The target is an effective electron mass of 0.196 mₑ, within 0.040 mₑ. The candidates are 8 crystals of space group Amm2. They are calculated one after the other with LAK in VASP 6.6.1. For each candidate, the minimum direct gap is known from earlier calculations. The table shows these values.

<table>
<tr><th>candidate</th><th>minimum direct gap (eV)</th></tr>
<tr><td>PbZrO3</td><td>3.49</td></tr>
<tr><td>Zn3CdSeS3</td><td>1.86</td></tr>
<tr><td>Ba2TiSnO6</td><td>3.28</td></tr>
<tr><td>Li5PS4Cl2</td><td>3.53</td></tr>
<tr><td>Mg3CdSeS3</td><td>2.78</td></tr>
<tr><td>KScTi2O6</td><td>3.42</td></tr>
<tr><td>Be3CdSeS3</td><td>2.63</td></tr>
<tr><td>KYZr2O6</td><td>4.79</td></tr>
</table>

Earlier results for crystals of space group Amm2 show that a larger minimum direct gap mostly goes with a larger effective electron mass. This guides the choice among these candidates.

The first candidate is KYZr2O6. Its effective electron mass comes out at 1.304 mₑ. This is too high. The next candidate should have a smaller minimum direct gap. KScTi2O6, at 3.42 eV, gives 1.899 mₑ. With KScTi2O6, the value went the wrong way. The minimum direct gap alone does not decide the outcome. We go on. Since the result is too high, the next choice is Zn3CdSeS3, with a smaller minimum direct gap of 1.86 eV. The calculation gives 0.190 mₑ. This is within the tolerance. The search is complete.